## Search over biaxial strain in the (001) plane for a target volume per atom of Ge2TeS (Pm)

At which biaxial strain in the (001) plane does the volume per atom of Ge2TeS (Pm) reach 26.150 Å³, within 0.080 Å³? Calculations with PBE in GPAW answer this. Results can be obtained at -1.6, -0.8, 0, +0.8 and +1.6 % only.

The search starts at -0.8 %. The result is 25.556 Å³. So far the value is too low. It is known that stretching a crystal usually gives it more volume. This points to +0.8 % as the next setting. The result is 26.367 Å³. A straight line through the last two runs reaches the target near +0.37 %. The nearest available setting is 0 %, which gives 25.967 Å³. The target 26.150 Å³ is bracketed by two neighbouring settings, 0 % and +0.8 %. Both results lie outside the tolerance. So no setting is found. The closest is 0 %, which gives 25.967 Å³. Linear interpolation suggests about +0.37 %.